To identify which of 12 crystals that contain calcium has a bulk modulus of 71.3 GPa within 2.0 GPa, we calculate the candidates one at a time with PET-OMAD-S in UPET.

The following table gives the mean nearest-neighbour distance of each candidate as obtained in earlier calculations.

```
candidate            mean nearest-neighbour distance (Å)
SrCaZnWO6 (Pc)                                     2.033
CaMg2PN (P4/mmm)                                   2.312
CaZnAsF (P4/nmm)                                   2.441
Ca6AsPCl6 (P4/mmm)                                 2.813
CaMg2SbN (P4/mmm)                                  2.407
BaCaPd4Sb4 (I4/mmm)                                2.845
CaAl2GaAs (P3m1)                                   2.608
CaZnC2O6 (R-3)                                     1.478
SrCaCd4As4 (C2/m)                                  2.767
Ca5Se4S (Immm)                                     2.890
Ca2CdSnS4 (P4/mmm)                                 2.799
Ca4S3O (Pm-3m)                                     2.735
```

For crystals that contain calcium, earlier results link a larger mean nearest-neighbour distance to a lower bulk modulus in most cases, which directs the search. A first calculation for CaZnC2O6 gives 97.4 GPa. This is too high, so we turn to a crystal with a larger mean nearest-neighbour distance: CaMg2PN, with 2.312 Å, gives 81.8 GPa. The last two results place the target at a mean nearest-neighbour distance of about 2.873 Å on a straight line. Nearest among the remaining crystals is Ca5Se4S (2.890 Å), which gave 50.9 GPa. The straight line through the last two results meets the target at a mean nearest-neighbour distance of about 2.508 Å, so CaZnAsF, with 2.441 Å, comes next. It gives 63.0 GPa. To bring the value up, we select CaMg2SbN, whose mean nearest-neighbour distance of 2.407 Å is smaller, and obtain 71.9 GPa. With this result, the search finds the crystal that matches the target of 71.3 GPa.